The question for Hf3Nb3Al2C4 (P3m1) is at which pressure its density reaches 9.300 g/cm³, within 0.020 g/cm³. We are answering it with PBEsol calculations in VASP. Runs are only possible at 0, 2, 4, 6 and 8 GPa.

We started at 0 GPa and got 9.027 g/cm³. Our current value is too low, and pressure raises the density. That tells us which side to search, so the next setting was 2 GPa, giving 9.122 g/cm³. A linear estimate from the last two runs points to about 5.7 GPa. The nearest available setting is 6 GPa, and it gives 9.303 g/cm³. We are now within the tolerance of the target, so no further runs are needed. In total the search took three runs.